**Finding a wanted band gap among crystals that contain gallium**

Among 11 crystals that contain gallium, we look for a band gap of 2.70 eV, with a tolerance of 0.10 eV. The band gap is calculated with optB86b-vdW in VASP 6.6.1, one crystal after another. Before these calculations, all structures had been relaxed with r2SCAN. We already know the mean atomic mass of all candidates. It is listed here.

```
candidate	structure	mean atomic mass (u)
GaAlN2	R3m	31.2
GaHO2	Pmn2_1	25.7
Ga3As2P	Cmc2_1	65.0
ScGaSiGeO7	P1	29.8
Al2GaIn5Te8	C2	107.4
AlGa2SbAs2	Imm2	73.0
NaMgGaO3	C2/c	27.5
Ga2In3P5	Imm2	63.9
Ga3AlAs4	R3m	67.0
Sc3Al3Ga5BN12	P31m	31.0
ZnAlGaSe4	I-4	68.3
```

The choice is guided by a trend seen in earlier results for crystals that contain gallium: a higher mean atomic mass mostly means a smaller band gap.

1. For Ga2In3P5, the first candidate, the band gap is 0.79 eV.
2. This is too low, so we go to a crystal with a lower mean atomic mass: GaHO2, whose mean atomic mass is 25.7 u. It gives 3.43 eV.
3. A straight line through the last two results puts the target at a mean atomic mass of about 36.3 u. Of the crystals left, GaAlN2 comes nearest, at 31.2 u, and gives 2.75 eV.

So this is the crystal that matches the target of 2.70 eV, and the search ends.